A crystal with a maximum zone-centre phonon frequency without LO shift of 218.8 cm⁻¹ (tolerance 40.0 cm⁻¹) is sought among 13 crystals of space group C2. Each candidate is calculated in turn, using PET-OMat-S+D3(BJ) in UPET 0.3.1. The table below lists the mean nearest-neighbour distance for each candidate, as obtained in earlier calculations.

```
candidate   mean nearest-neighbour distance (Å)
Hf3Si3P8                                 2.3357
Hg6TeS5                                  2.5812
ZnIn4CdSe8                               2.5694
Zn6TeS5                                  2.3534
AlB5Sb3N3                                1.6937
AlB5As3N3                                1.6371
Li4SiCS6                                 2.0554
In5As3P2                                 2.5831
TaNbBi2                                  2.8496
Si3Ge3N8                                 1.7632
Li6HS2Br                                 2.1140
AlB5P3N3                                 1.6071
Mg6TeS5                                  2.4604
```

Earlier results for crystals of space group C2 show that those with a larger mean nearest-neighbour distance mostly have a lower maximum zone-centre phonon frequency without LO shift. This trend, which holds for crystals of space group C2, was used to guide the choice.

AlB5As3N3 is calculated first: 1268.1 cm⁻¹.

Since the result is too high, In5As3P2 follows, its mean nearest-neighbour distance being larger at 2.5831 Å. It gives 316.3 cm⁻¹.

Too high. Next is TaNbBi2, whose mean nearest-neighbour distance is larger (2.8496 Å). Result: 221.0 cm⁻¹.

With this result the search ends, since this crystal is the one being looked for.